There are 10 films that contain indium to choose from. The target is an electron affinity of 3.912 eV, with a tolerance of 0.030 eV. The candidates are calculated one after another with PBE+D3(BJ) in GPAW 26.7.0. The structures used here come from an earlier relaxation with PBE. The table below lists the band gap of each candidate. These values come from earlier calculations.

```
candidate           crystal structure    film  band gap (eV)
Al2Ga2InAs2P3(010)                 Cm   8.0 Å           1.32
GaInSbP(11-20)                    R3m   8.6 Å           0.87
In2AsP(110)                     I-42d   8.6 Å           0.99
AlInO3(001)                      C2/m  17.6 Å           0.87
In4CdAs4S(11-20)                  R3m   8.7 Å           0.88
Ga2InSb2P(11-20)                 P3m1   6.5 Å           0.48
In3SbAsP(11-20)                  P3m1   8.9 Å           0.82
AlInP2(11-20)                     R3m   6.1 Å           0.66
In3As2P(11-20)                   P3m1   8.6 Å           1.01
Ga3In2P5(100)                    Imm2   6.0 Å           0.70
```

Among films that contain indium, a larger band gap mostly goes with a smaller electron affinity. This is known from earlier results. It helps us choose the next candidate.

1. The search begins with In3SbAsP(11-20). Its electron affinity is 4.035 eV.
2. This is too high. The next choice is In4CdAs4S(11-20), which has a larger band gap of 0.88 eV. Its result is 4.175 eV.
3. The rule of thumb did not work for In4CdAs4S(11-20). Its result moved away from the target. Clearly, the band gap is not the only factor. The search goes on. Since the value is too high, the search moves to a larger band gap. The next candidate is In3As2P(11-20), with 1.01 eV. It gives 3.924 eV.

The result lies within the tolerance. This crystal is the answer, found after three runs.